The mean nearest-neighbour distance was to come to 2.1472 Å, within 0.0400 Å, for one of 14 crystals of three elements. The candidates were calculated singly with r2SCAN in VASP. The candidates, with their mean atomic mass as already known:

```
candidate          mean atomic mass (u)
ScBP2 (P3m1)                         29
Pt3SnTe8 (P2/m)                     144
AlPtW6 (Pm-3)                       166
TaAlFe2 (Heusler)                    80
SiPbO4 (I4_1md)                      50
In5As4P (Cm)                         90
VW3O8 (Cmmm)                         61
Sr3CaSi8 (C222)                      44
GaTlTe2 (I4/mcm)                    132
ScAl3N4 (Pmm2)                       23
Si2GeSn (R3m)                        62
Ta3NbAl12 (Im-3m)                    60
K2SnCl6 (P2_1/c)                     46
Ag3Pd3Sn2 (Pmm2)                    110
```

Earlier results for crystals of three elements showed that those with a higher mean atomic mass mostly had a larger mean nearest-neighbour distance. This guided the choice of candidates.

Sr3CaSi8 came first and gave a mean nearest-neighbour distance of 2.6002 Å.

Since the value exceeded the target, ScAl3N4, with its lower mean atomic mass of 23 u, was taken next, giving 1.9182 Å.

A straight line through the last two results put the target at a mean atomic mass of about 30 u. Of the candidates left, ScBP2 came nearest, at 29 u, and gave 2.1253 Å.

The crystal sought had been found, after three runs.